# Search over the biaxial strain in the (001) plane for a target band gap in MgPb2SeS2 (Imm2)

We determine the biaxial strain in the (001) plane at which the band gap of MgPb2SeS2 (Imm2) reaches 0.203 eV within 0.030 eV, using PBE+D3(BJ) calculations in CP2K. Geometries were taken from a preceding PBEsol relaxation. Calculations are available only at the following settings: -4.5, -3, -1.5 and 0 %.

The first setting, 0 %, yields 0.584 eV.
With the first result, obtained at the end of the range, exceeding the target, the remaining candidates all lie on one side. -3 % follows and yields 0.184 eV.
This lies within the tolerance, and the search ends.
An interpolated value of about -2.86 % corresponds to exactly 0.203 eV.